## Biaxial strain in the (001) plane required for a chosen density in NbReTe2S2 (Pmn2_1)

Target: a density of 7.32 g/cm³ for NbReTe2S2 (Pmn2_1), to within 0.01 g/cm³, by varying the biaxial strain in the (001) plane. Calculations were done with r2SCAN+D3(BJ) in GPAW. The settings open to us are limited to -1.2, 0, +1.2 and +2.4 %.

At 0 % the result is 7.48 g/cm³. So far the result is too high, and stretching a crystal usually lowers its density. That points to +1.2 %, which gives 7.39 g/cm³. Drawing a straight line through the last two results suggests about +2.1 %. The nearest setting we can use is +2.4 %, giving 7.32 g/cm³. That meets the tolerance, and the search finishes after three runs.